Screening crystals with the rock-salt structure by maximum zone-centre phonon frequency without LO shift

We searched 12 crystals with the rock-salt structure for a maximum zone-centre phonon frequency without LO shift of 365.3 cm⁻¹ within 10.0 cm⁻¹, running PBEsol in the unnamed code on one candidate at a time. Each candidate's bulk modulus, taken from earlier calculations, is given in the table.

| candidate | bulk modulus (GPa) |
|---|---|
| CuO | 206.1 |
| SnAs | 73.8 |
| ThSe | 113.2 |
| YSb | 65.8 |
| LaS | 90.1 |
| GaAs | 83.2 |
| ScS | 110.8 |
| AlAs | 88.4 |
| ThN | 192.7 |
| InAs | 71.7 |
| TaC | 346.1 |
| ScSb | 72.4 |

In earlier results for crystals with the rock-salt structure, the maximum zone-centre phonon frequency without LO shift was mostly higher when the bulk modulus was higher. The candidates were chosen with this in mind.

We started with YSb, which gave 169.5 cm⁻¹.

This was too low, so the next candidate had a higher bulk modulus: ThN, at 192.7 GPa. It gave 367.7 cm⁻¹.

This was the crystal being looked for, and the search ended there.